**Determination of the biaxial strain in the (001) plane required for a given minimum direct gap of InP (zinc blende)**

This section determines, by calculation with r2SCAN+SOC in VASP, the biaxial strain in the (001) plane that gives InP (zinc blende) a minimum direct gap of 0.878 eV to within 0.009 eV. The geometries on which these values rest were obtained by relaxation with PBE. At settings other than -1, 0, +1 and +2 %, no runs could be done.

Starting at 0 %, one obtains 0.851 eV. The result falls short of the target, and one run alone does not show which way the setting should change. A second run at -1 % gives 0.873 eV. This lies within the tolerance, and the search ends after two runs.